Co4Ni4Si3Ge (Pm): finding the strain along [010] under uniaxial stress that gives a chosen volume per atom

At which strain along [010] under uniaxial stress does the volume per atom of Co4Ni4Si3Ge (Pm) come to 11.134 Å³, within 0.005 Å³? I answered this with PBE calculations in VASP. The settings are limited to -2, -1, 0, +1 and +2 %, so any run has to use one of them.

At 0 %, the first run gave 11.073 Å³.

The value so far is too low. Since stretching a crystal usually gives it more volume, I moved to +2 %, which gave 11.134 Å³. Since this lies within the tolerance, no further runs were needed. The search took two runs in total.